# Search among germanium-doped crystals that contain silicon for a target substitution energy

Among 11 germanium-doped crystals that contain silicon, a substitution energy of 0.636 eV (tolerance 0.060 eV) is sought. Each candidate is calculated in turn with PBE using the unnamed code. Earlier calculations give the change in volume per atom of each candidate:

```
candidate     crystal structure                      defect  change in volume (%)
Ni3Pd2Pt3Si4                 Pm  Ge-doped, cell of 24 atoms                   1.1
NbReSi                    P-62m  Ge-doped, cell of 27 atoms                   1.4
Si3Se2O4                     C2  Ge-doped, cell of 27 atoms                   0.9
SrSi2                    P4_132  Ge-doped, cell of 24 atoms                   0.7
ZnSiN2                     P3m1  Ge-doped, cell of 36 atoms                   5.3
CoSi2                  fluorite  Ge-doped, cell of 24 atoms                   1.0
La2FeCoSi2                P-4m2  Ge-doped, cell of 24 atoms                   0.4
TiMoSi                     Ima2  Ge-doped, cell of 24 atoms                   0.7
LiRh2Si2                 P4/mbm  Ge-doped, cell of 30 atoms                   0.8
Co4NiSi10                  R-3m  Ge-doped, cell of 45 atoms                   0.6
ZrPt3Si4                     Pm  Ge-doped, cell of 32 atoms                   0.8
```

Trend from earlier results, limited to germanium-doped crystals that contain silicon: larger change in volume per atom, mostly higher substitution energy. Candidates are picked accordingly.

The search starts with Ge-doped La2FeCoSi2, which gives 0.294 eV.

Too low. The next choice is Ge-doped LiRh2Si2, whose change in volume per atom is larger at 0.8 %. It yields 0.672 eV.

This crystal meets the criterion, so no further candidates are checked.